For Si3Ge5 (P3m1), which strain along [1-100] under uniaxial stress gives a density of 4.20 g/cm³ within 0.01 g/cm³? Calculations with PBEsol in the unnamed plane-wave code answer this. Results can be obtained only for 0, +1.2, +2.4 and +3.6 %.

The first run is at 0 %. It gives 4.30 g/cm³.

Current result: too high. From physics, stretching a crystal usually lowers its density. So the search moves to +2.4 %. Result: 4.23 g/cm³.

A straight line through the last two runs reaches the target at about +3.4 %. The nearest available setting is +3.6 %. It gives 4.20 g/cm³.

The result is close enough to 4.20 g/cm³. The search ends here, after three runs.

Table of all runs, in the order performed:

\begin{tabular}{lr}
\hline
strain (\%) & density (g/cm³) \\
\hline
0 & 4.30 \\
2.4 & 4.23 \\
3.6 & 4.20 \\
\hline
\end{tabular}